The question was which biaxial strain in the (001) plane brings the in-plane stress of Mg3BN3 (P4/mmm) to 2.671 GPa, give or take 0.600 GPa. I answered it with LDA runs in GPAW. Keep in mind that the settings are limited to -2, -1, +1 and +2 %.

I began with a run at -2 %. It came out at -6.814 GPa. So far the value is too low. Since more stretching needs more tensile stress, the next setting should be -1 %. It gives -3.227 GPa. Drawing a straight line through the last two points gives about +0.6 %. The closest I could run was +1 %, which gave 2.895 GPa. This lies within the tolerance of the target. The search took three runs.